I am searching for the pressure that brings the volume per atom of KHgCl3 (cubic perovskite) to 28.82 Å³, within 0.08 Å³. Each run is a PET-MAD-S 1.6 calculation in UPET. For this, I am restricted to runs at 0, 0.5, 1 and 2 GPa.

Run 1 at 1 GPa: 28.39 Å³. The current value is too low, and pressure lowers the volume per atom. That points me to 0.5 GPa, which came out at 28.79 Å³. Close enough to 28.82 Å³. Search done.